We have 8 crystals that contain titanium to choose from. We want one with a Fermi velocity of 7.281 ×10⁵ m/s, give or take 0.100 ×10⁵ m/s. Each candidate is calculated in turn with MS-PBEl in VASP. From earlier calculations, each candidate has a known volume per atom. The table collects them.

```
candidate	structure	volume per atom (Å³)
TiMoCN	R3m	10.05
TiN	P6_3/mmc	11.30
HfTiCN	R3m	10.98
Ti2GaC	R-3m	13.66
TiW	Cmmm	15.94
ZrTiCN	R3m	11.27
TiN	rock salt	9.59
ZrTiN2	P-6m2	10.87
```

Earlier results for crystals that contain titanium show that those with a larger volume per atom mostly have a lower Fermi velocity. We use this to guide the choice. The first candidate is ZrTiN2. Its Fermi velocity comes out as 4.210 ×10⁵ m/s. The result is too low. We move to a smaller volume per atom and take TiN (rock salt) (9.59 Å³). It gives 7.333 ×10⁵ m/s. The search is over after two runs: this crystal is the one we were looking for.